The task is to find, among 15 crystals that contain indium, a crystal with an elastic constant C13 of 22 GPa to within 3 GPa. Each candidate is calculated in turn with PET-OMat-S in UPET 0.3.1.

For each candidate, the volume per atom has already been calculated, and these values are collected in the following table.

```
candidate           volume per atom (Å³)
InAlN2 (R-3m)                     10.694
YIn4N5 (I4/mmm)                   13.458
Al2GaInSb4 (P-4m2)                31.664
In5SbAs4 (I-4m2)                  30.991
Al4InAs2P3 (R3m)                  22.959
AlGaInAs3 (P6_3mc)                25.595
In7As3P4 (R3m)                    27.793
Al2In4P3N3 (P3m1)                 19.049
Ga2InBiAs2 (P3m1)                 28.728
K3In3Bi2 (P-6m2)                  39.470
AlInAs2 (P-4m2)                   26.371
Ti4AlInC2 (P-6m2)                 14.612
GaIn2As3 (P3m1)                   27.753
Sc2AlInN4 (P3m1)                  13.930
AgInTe2 (R3m)                     35.310
```

Earlier results for crystals that contain indium show that those with a larger volume per atom mostly have a lower elastic constant C13, and this guided the choice of candidates.

The first candidate is Al4InAs2P3, whose elastic constant C13 comes out as 36 GPa. The value exceeds the target, so the next candidate has a larger volume per atom. This is AlInAs2, with 26.371 Å³, and it gives 43 GPa. With AlInAs2, the result moves away from the target despite the rule of thumb, so the volume per atom is not the only factor. The search goes on. Since the result lies above the target, we turn to a crystal with a larger volume per atom, namely Al2GaInSb4 (31.664 Å³), which yields 33 GPa. A straight line through the last two results puts the target at a volume per atom of about 37.486 Å³. Of the remaining candidates, K3In3Bi2 comes closest (39.470 Å³), and it gives 11 GPa. Following a linear estimate of about 35.567 Å³ for the volume per atom, we choose AgInTe2, the closest remaining candidate at 35.310 Å³, and obtain 21 GPa. This crystal therefore meets the target of 22 GPa, which completes the search after five runs.